The question is at which biaxial strain in the (0001) plane the strain normal to the plane of Al2PN (R3m) reaches 0.3 %, within 0.1 %. I approached it with PBE calculations in VASP. No settings other than -1.5, -0.75, +0.75 and +1.5 % can be used for the runs.

At +1.5 %, the calculation gives -0.6 %. Because a crystal that is stretched in a plane usually gets thinner across it, and the current value is too low, the appropriate next step is -0.75 %. The run there gives 0.3 %. This agrees with 0.3 % within the tolerance, so no further runs are needed.